Target: transverse strain of Si (R-3) equal to −0.15 % within 0.02 %, varying strain along [0001] under uniaxial stress. Method PBE, code CP2K. The setting can only take the values -1, -0.5, +0.5 and +1 %.

The initial calculation at −0.5 % gives 0.09 %. The last value is too high, and a crystal that is stretched in one direction usually shrinks across it. The next setting is therefore +0.5 %, with a result of −0.09 %. From a linear estimate the target lies at about +0.83 %, so next is +1 %, the closest available. It gives −0.18 %. The target of −0.15 % falls between the results for +0.5 % and +1 %, which are adjacent settings, and both miss it by more than the tolerance. Best available: +1 %, giving −0.18 %. A straight line between the two reaches the target near +0.83 %.